**A worked example: pressure and the mean nearest-neighbour distance of HfTa3Si4 (Pmma)**

For HfTa3Si4 (Pmma), we look for the pressure that gives a mean nearest-neighbour distance of 2.578 Å (within 0.001 Å). Calculations with LDA in VASP will tell us. Our choice is limited to 0, 1.5, 3 and 6 GPa. Any other setting is outside what we can compute.

Our starting point is 3 GPa. There the value is 2.573 Å.

We are too low at the moment. Recall that pressure usually brings the atoms closer together. This points us to 0 GPa, which gives 2.583 Å.

From a straight line through the last two results, we expect the target near 1.5 GPa. The nearest setting on offer is 1.5 GPa. There we get 2.578 Å.

That meets the target of 2.578 Å. The answer is 1.5 GPa, with 2.578 Å. It took three runs.